Finding a crystal with a chosen maximum zone-centre phonon frequency without LO shift among crystals of space group Pmmm that contain carbon

We search 10 crystals of space group Pmmm that contain carbon for one with a maximum zone-centre phonon frequency without LO shift of 626.6 cm⁻¹, allowing 20.0 cm⁻¹ either way. Each candidate is calculated on its own, with SevenNet-l3i5 in SevenNet 0.13.0.

For every candidate, the mean atomic mass is known in advance:

| candidate | mean atomic mass (u) |
|---|---|
| Hf4CN3 | 96 |
| In2Pt10TeC | 166 |
| Zr3Ti3In2C2 | 67 |
| Cd3SeC | 86 |
| Cd3CS | 76 |
| In2Pt10CS | 159 |
| In2Pt10SeC | 162 |
| Cu3SeC | 56 |
| Zr2TiVC4 | 41 |
| Cd3TeC | 95 |

To choose well, we use what earlier results show for crystals of space group Pmmm that contain carbon, namely that a higher mean atomic mass mostly comes with a lower maximum zone-centre phonon frequency without LO shift. First we calculate Cd3CS and get a maximum zone-centre phonon frequency without LO shift of 653.2 cm⁻¹. Since the result is too high, the next candidate should have a higher mean atomic mass. We take Cd3SeC (86 u) and get 619.7 cm⁻¹. So this is the crystal we were looking for, and the search stops here after two runs.